I am looking for a crystal among 12 crystals of 5 elements whose effective electron mass is 0.487 mₑ, within 0.020 mₑ. Each candidate is calculated in turn with PBEsol in VASP 6.6.1.

The following table shows the minimum direct gap of the candidates, as obtained in earlier calculations.

| candidate | structure | minimum direct gap (eV) |
|---|---|---|
| Al2GaInSbAs3 | Amm2 | 0.44 |
| BaLi2MgP2O8 | P-3m1 | 4.97 |
| CdCuAgSiS4 | I-4 | 0.91 |
| BaSrCu2S2F2 | P4mm | 1.66 |
| CsKAgSbCl6 | P4/nmm | 2.01 |
| Rb2CdSeSO6 | R-3m | 3.54 |
| K4AgAuSbAs | Cm | 1.13 |
| MgZnGa2In2O8 | Pm | 1.62 |
| Cs3RbLi2In2Br12 | R3m | 2.17 |
| Si3GeSeN4O | P1 | 3.60 |
| KBaNbPbO6 | F-43m | 1.46 |
| ZnCuAgSiS4 | I-4 | 1.11 |

For crystals of 5 elements, those whose minimum direct gap is larger have mostly had an effective electron mass that is larger as well, according to earlier results. That guides which candidate comes next.

1. Starting with ZnCuAgSiS4, the effective electron mass is 0.194 mₑ.
2. Too low, so I pick Rb2CdSeSO6, whose minimum direct gap is larger at 3.54 eV. Its result is 0.641 mₑ.
3. A linear estimate from the last two results gives a minimum direct gap of about 2.70 eV. The closest remaining candidate is Cs3RbLi2In2Br12 (2.17 eV). Its result is 0.491 mₑ.

With this, the crystal that meets the target of 0.487 mₑ is found, and the search ends.